### Setting the lattice parameter c of LaC2 (I4/mmm) through control of share of C replaced by B

Calculations with r2SCAN in the unnamed plane-wave code serve to establish the share of C replaced by B at which LaC2 (I4/mmm) attains a lattice parameter c of 6.89 Å, within 0.02 Å. The available runs are restricted to the settings 0, 25, 50, 75 and 100 %.

Starting at 75 %, the calculation returns 6.99 Å.

The value is too high, but one run alone does not indicate the direction of change, so a second run follows at 50 %, giving 6.90 Å.

This meets the target within the tolerance, and the search is concluded.